For CaSnCl4 (P4/nmm), the pressure is varied until the calculated minimum direct gap equals 2.995 eV within 0.003 eV. All runs use LDA in GPAW 26.7.0. Prior to these calculations, all structures were relaxed with rev-vdW-DF2. Only the following settings can be evaluated: 0, 1, 2, 3 and 4 GPa.

The first run, at 0 GPa, gives 3.000 eV. With the first run at the limit of the range giving too high a value, the remaining settings all lie on one side of it. Of these, 1 GPa is taken next. The result is 2.987 eV. Although the results for 0 GPa and 1 GPa enclose the target of 2.995 eV, neither lies within the tolerance, and no setting between them is available. The closest result is 3.000 eV, obtained with 0 GPa. A linear estimate puts the required setting at about 0.4 GPa.